The question here is at which pressure the band gap of PtSnS4 (P2/m) reaches 1.04 eV, within 0.03 eV. We answer it with HSE06@PBE calculations in GPAW 26.7.0. The crystal structures used here had been relaxed beforehand with PBE+D3(BJ). Only the settings 0, 1, 2 and 4 GPa were available for the runs.

The initial setting is 0 GPa, and it gives 1.25 eV. With the first run at the extreme setting and its value too high, there is no room to move outward. The search proceeds with 2 GPa and obtains 0.96 eV.

A straight line through the last two runs reaches the target at about 1.4 GPa. The nearest available setting is 1 GPa, which gives 1.06 eV. This is within the tolerance, and the search ends with three runs in total.